Setting the strain along [001] under uniaxial stress to hit a target effective electron mass for ZrHfO4 (P-4m2)

To find the strain along [001] under uniaxial stress that gives ZrHfO4 (P-4m2) an effective electron mass of 0.95 mₑ (within 0.01 mₑ), I ran GPAW with r2SCAN at several settings. I didn't relax the structures with the method used here. They had been relaxed with PBE beforehand. Keep in mind that the settings are limited to 0, +1, +2 and +3 %.

The first run, at 0 %, gave 0.92 mₑ.

My first run was at an end of the range. The value came out too low. That leaves settings on one side only, so I moved to +1 %. It gives 0.95 mₑ.

This lies within the tolerance of the target. The search took two runs.